Which shear strain between [100] and [001] gives ZnGeP2 (I-42d) a minimum direct gap of 1.21 eV, within 0.01 eV? Runs with PBEsol+D3(BJ) in SIESTA are used to find it. Runs are available only at 0, +1.12, +2.25 and +3.38 %.

The first setting is 0 %. It gives 1.30 eV. The starting setting was the most extreme one available. Its value exceeded the target. Settings on the far side do not exist, so the search moved the other way. With +2.25 %, the value is 1.23 eV. A straight line through the last two runs reaches the target at about +2.9 %. The nearest available setting is +3.38 %. It gives 1.18 eV. No available setting reaches 1.21 eV within the tolerance. The bracketing neighbours are +2.25 % and +3.38 %. The closest result is 1.23 eV, from +2.25 %. A straight line through both results crosses the target at roughly +2.7 %.

All runs are listed below in the order they were made.

```json
[
  {"strain (%)": 0, "minimum direct gap (eV)": 1.30},
  {"strain (%)": 2.25, "minimum direct gap (eV)": 1.23},
  {"strain (%)": 3.38, "minimum direct gap (eV)": 1.18}
]
```